Which of 11 crystals of three elements has a minimum direct gap of 3.56 eV, within 0.20 eV? The minimum direct gap is calculated with PBE in VASP, one candidate at a time.

Known values of the mean nearest-neighbour distance, from previous calculations, for all candidates:

<table>
<tr><th>candidate</th><th>structure</th><th>mean nearest-neighbour distance (Å)</th></tr>
<tr><td>Al3GaSe6</td><td>R3</td><td>2.5496</td></tr>
<tr><td>YGaN2</td><td>P-4m2</td><td>2.0910</td></tr>
<tr><td>Al3GaO6</td><td>R3</td><td>1.8868</td></tr>
<tr><td>Sc6GaN7</td><td>R-3m</td><td>2.2380</td></tr>
<tr><td>Rb3GaP2</td><td>C2/c</td><td>2.8171</td></tr>
<tr><td>NbPO5</td><td>P4/nmm</td><td>1.6032</td></tr>
<tr><td>MgSiN2</td><td>R3m</td><td>1.7937</td></tr>
<tr><td>TaNbO5</td><td>Pmc2_1</td><td>1.8641</td></tr>
<tr><td>Bi3PO7</td><td>P-1</td><td>1.9274</td></tr>
<tr><td>Al3Ga2Sb5</td><td>R3m</td><td>2.6940</td></tr>
<tr><td>Hf3GeO8</td><td>C2</td><td>1.8619</td></tr>
</table>

Previous results on crystals of three elements indicate that the minimum direct gap is mostly smaller when the mean nearest-neighbour distance is larger. This trend directs the search. The first candidate is Al3GaSe6. Its minimum direct gap comes out as 0.55 eV. The value is too low. The candidate MgSiN2 has a smaller mean nearest-neighbour distance, 1.7937 Å, and its result is 1.44 eV. Too low. A crystal with a smaller mean nearest-neighbour distance is chosen, NbPO5 (1.6032 Å), and gives 3.51 eV. The target is met by NbPO5, at 3.51 eV, after three runs.